Here the aim was a net spin moment per atom of 1.11 μB, within 0.04 μB, among 14 crystals of space group Pmm2 that contain platinum. Each candidate was calculated in turn at the PBEsol level in GPAW.

For each candidate, the table below lists the density of states near the Fermi level from earlier calculations.

```
candidate    DOS within 0.2 eV of the Fermi level (states/eV per atom)
Mn2Co3Pt3                                                          1.5
NiPd2Pt                                                            1.6
Fe2CoPt2Ir3                                                        1.1
FeNi6Pt                                                            1.3
CoCu2Pt2Rh                                                         1.2
Mn2Ni4PdPt                                                         1.0
Mn2FePd4Pt                                                         0.9
Mn2CoNi4Pt                                                         1.2
MnCoNiPt                                                           1.2
Mn2FeNi4Pt                                                         1.2
CoNi2Pt                                                            1.3
Co6NiPt                                                            0.9
MnCoPt6                                                            1.3
Ni2PdPt                                                            1.7
```

Among crystals of space group Pmm2 that contain platinum, a higher density of states near the Fermi level has mostly gone with a smaller net spin moment per atom in earlier results. The search was guided by this relation.

1. For Ni2PdPt, the first candidate, the calculated net spin moment per atom is 0.54 μB.
2. With the value below the target, we turned to FeNi6Pt, whose density of states near the Fermi level is lower at 1.3 states/eV per atom, giving 0.86 μB.
3. Assuming a linear relation between the last two points, the target corresponds to a density of states near the Fermi level of roughly 1.0 states/eV per atom. Among the candidates left, Mn2Ni4PdPt is closest at 1.0 states/eV per atom, and it yields 1.13 μB.

No other candidates were needed, because this crystal meets the target of 1.11 μB within the tolerance.